For CsGaTe2 (C2/c), the biaxial strain in the (010) plane is sought at which the density equals 4.835 g/cm³ to within 0.010 g/cm³. Each run uses PET-MAD-S 1.6 in UPET. Calculations are available only at -3, -2, -1 and 0 %.

The first run, at -3 %, gives 4.920 g/cm³. It is known that stretching a crystal usually lowers its density. With the value so far too high, the search moves to -1 %, which yields 4.810 g/cm³.

The runs at -3 % and -1 % lie on either side of the target. At -2 %, between them, the value is 4.864 g/cm³. No setting meets the target. The target lies between the results for the neighbouring settings -2 % and -1 %, but neither is within the tolerance. The closest is -1 %, with 4.810 g/cm³. Linear interpolation between the two results reaches 4.835 g/cm³ at about -1.5 %.